Among 9 crystals that contain scandium, one is sought whose elastic constant C33 equals 216.67 GPa within 8.00 GPa. The candidates are calculated one after the other with PBEsol in Quantum ESPRESSO 7.5. The values of volume per atom from earlier calculations are collected in the following table.

| candidate | structure | volume per atom (Å³) |
|---|---|---|
| Sc2ZnO4 | R3m | 12.10 |
| Sc2AlInN4 | I4/mmm | 10.87 |
| Sc2AlInN4 | R-3m | 10.79 |
| ScSbO4 | I4_1/amd | 12.93 |
| YScO3 | R-3 | 12.82 |
| ScGaCu2O4 | P-3m1 | 11.73 |
| Sc2SeSO | P6_3mc | 17.36 |
| YScN2 | R3m | 15.98 |
| Sc2AlN3 | I4/mmm | 10.34 |

The choice is guided by earlier results for crystals that contain scandium: where the volume per atom is larger, the elastic constant C33 mostly takes a smaller value. The first crystal calculated is Sc2AlInN4 (I4/mmm), with a result of 368.04 GPa. The result lies above the target. The next choice is therefore ScSbO4, whose volume per atom of 12.93 Å³ is larger. Its result is 299.57 GPa. The last two results, joined by a straight line, point to a volume per atom of about 15.42 Å³. The nearest candidate left is YScN2 (15.98 Å³), which gives 218.09 GPa. The search is thus complete: this crystal meets the requirement within the tolerance.